**Setting the biaxial strain in the (001) plane so that HfCdCu2O4 (C2/m) has the required volume per atom**

Task: determine the biaxial strain in the (001) plane for which the volume per atom of HfCdCu2O4 (C2/m) equals 14.830 Å³ to within 0.020 Å³, using PBE calculations in VASP 6.6.1. Restrict the search to 0, +1, +2 and +3 %, since these are the only settings at which runs can be carried out.

At 0 % the result is 14.636 Å³.

At present the value is too low. It is known that stretching a crystal usually gives it more volume, so the search moves to +2 %. This gives 14.841 Å³. That is close enough to the target, so we stop here.